Bi4PClO4 (C2/m): volume per atom as a function of biaxial strain in the (001) plane

A search was made for the biaxial strain in the (001) plane that brought the volume per atom of Bi4PClO4 (C2/m) to 19.48 Å³, within 0.04 Å³, using calculations with PBE in VASP 6.6.1. The calculations were restricted to -3, -2, -1 and 0 %, and no other settings were available.

Starting at −3 %, the calculation gave a value of 18.74 Å³.

The current value was too low, and because stretching a crystal usually gives it more volume, the search turned to the side this implied. At −2 % the result was 18.99 Å³.

A linear estimate from the last two runs placed the target near 0.0 %. The run was made at the closest available setting, 0 %, and gave 19.51 Å³.

This met the target of 19.48 Å³ within the tolerance, and no further runs were made.